We sought, among 11 films that contain magnesium, one with a band gap of 3.0 eV, within 0.1 eV. The band gap was calculated for one candidate at a time, using PBE in Quantum ESPRESSO 7.5. Earlier calculations provide the mean nearest-neighbour distance for every candidate, as given below.

| candidate | crystal structure | film | mean nearest-neighbour distance (Å) |
|---|---|---|---|
| MgPb(001) | C2/m | 10.7 Å | 3.1393 |
| MgCd4Te5(100) | Imm2 | 9.3 Å | 2.8050 |
| MgGeN2(100) | Pna2_1 | 5.6 Å | 1.8384 |
| CaMg2Bi2(11-20) | P-3m1 | 9.6 Å | 2.9819 |
| MgCuAs(001) | P4/nmm | 19.0 Å | 2.6269 |
| MgO(110) | rock salt | 7.5 Å | 2.0532 |
| MgHf2IN3(110) | P4/mmm | 4.5 Å | 2.2233 |
| MgTiN2(001) | Pnma | 3.6 Å | 1.9012 |
| MgSiO3(001) | C2/m | 11.1 Å | 1.7032 |
| MgRh(110) | CsCl type | 6.6 Å | 2.6633 |
| MgSiN2(010) | Pna2_1 | 13.0 Å | 1.8093 |

The choice of the next candidate was based on earlier results for films that contain magnesium, in which a larger mean nearest-neighbour distance mostly accompanies a smaller band gap. The first candidate, MgRh(110), gives a band gap of 0.0 eV. Next, MgSiN2(010) was chosen for its smaller mean nearest-neighbour distance of 1.8093 Å, since the previous value was too low. It yields 3.0 eV. Accordingly, this is the crystal being sought, found after two runs.